We now ask at which strain along [110] under uniaxial stress the density of Fe2TeSe (P4/nmm) reaches 6.99 g/cm³, to within 0.01 g/cm³, and we answer this with calculations using PBE+D3(BJ) in VASP. The only settings at which we can run the calculation are 0, +1, +2 and +3 %.

At 0 %, the first calculation gives a value of 7.01 g/cm³. We know that stretching a crystal usually lowers its density. With the current value too high, this points us toward +1 %, and the run there gives 6.98 g/cm³. With 6.98 g/cm³ at +1 %, the target of 6.99 g/cm³ is reached, and the search ends after two runs.